### Screening crystals of space group P-6m2 for a target mean nearest-neighbour distance

For 10 crystals of space group P-6m2 I look for a mean nearest-neighbour distance of 2.42 Å, allowing 0.03 Å. The mean nearest-neighbour distance is calculated in the unnamed code with PBEsol, one candidate after another.

For every candidate I already have the mean atomic mass, as the following table shows.

| candidate | mean atomic mass (u) |
|---|---|
| Nb5C2N3 | 53.1 |
| ZnCu6Bi | 82.0 |
| NbW2CN2 | 83.4 |
| Li2TaNbN2Cl2 | 48.3 |
| HfGeO4 | 52.5 |
| LaPtSb | 151.9 |
| Ta2NbCN2 | 82.5 |
| InBiS2 | 97.0 |
| Sc2AgAuO4 | 57.3 |
| ZnAlCu12Bi2 | 79.6 |

The choice is guided by a trend seen earlier for crystals of space group P-6m2. Where the mean atomic mass is higher, the mean nearest-neighbour distance is mostly larger as well.

A first calculation, for HfGeO4, gives a mean nearest-neighbour distance of 1.78 Å. The value falls short of the target. Next comes InBiS2, with a higher mean atomic mass of 97.0 u, and it gives 2.70 Å. The linear estimate through the last two points is a mean atomic mass of 83.5 u. The nearest candidate still open is NbW2CN2, with 83.4 u. The result is 2.18 Å. After three runs, I have not found a suitable crystal. The results and the search rule place the mean atomic mass of the wanted crystal between 83.4 u and 97.0 u, and no candidate left untried lies in that interval. The nearest value I obtained was 2.18 Å, for NbW2CN2.